We seek the strain along [001] under uniaxial stress for which the minimum direct gap of Mg2AsP7 (P1) equals 1.71 eV within 0.01 eV. The calculations are done with B3LYP using VASP. Structural relaxation was done separately, using HSE06. Calculations could be carried out at -3, -2, -1 and 0 % and at no other settings.

Run one is at -2 %, with a result of 1.74 eV. The value exceeds the target. A second run at -1 % is needed to find the direction. It yields 1.78 eV.

A linear estimate from the last two points puts the target near -2.8 %. We run at -3 %, the closest setting available. The result is 1.69 eV. The settings -3 % and -2 % are neighbours, and their results bracket the target of 1.71 eV. Both results miss the tolerance. The closest result, 1.69 eV, comes from -3 %. Interpolating linearly between the two gives an estimate of about -2.6 %.